The task is to locate the biaxial strain in the (001) plane at which ZrHf3TiN5 (Imm2) reaches a density of 10.932 g/cm³, with a tolerance of 0.020 g/cm³. Calculations were done with PBE in VASP 6.6.1. Runs are available only at -1.5, -0.75, 0, +0.75 and +1.5 %.

First, at 0 %: 10.833 g/cm³. At this stage the value is too low. Given that stretching a crystal usually lowers its density, −0.75 % is the setting to try. It returns 10.940 g/cm³. The result meets the target (10.932 g/cm³) within tolerance. Search complete. An exact value of 10.932 g/cm³ would correspond to roughly −0.694 %, interpolated between runs.